# The biaxial strain in the (0001) plane required for a chosen density in LaAlO3 (R-3c)

The problem is to find the biaxial strain in the (0001) plane at which the density of LaAlO3 (R-3c) reaches 6.15 g/cm³, within 0.02 g/cm³. Calculations with PBE in SIESTA 5.4.2 are used to answer it. Calculations are available only at the following settings: -2, -1, 0, +1 and +2 %.

The first run, at 0 %, gives 6.33 g/cm³.

We know from physics that stretching a crystal usually lowers its density. With the present value too high, the appropriate next setting is +2 %, and the calculation there gives 6.14 g/cm³.

This agrees with the target within the tolerance, and the search concludes.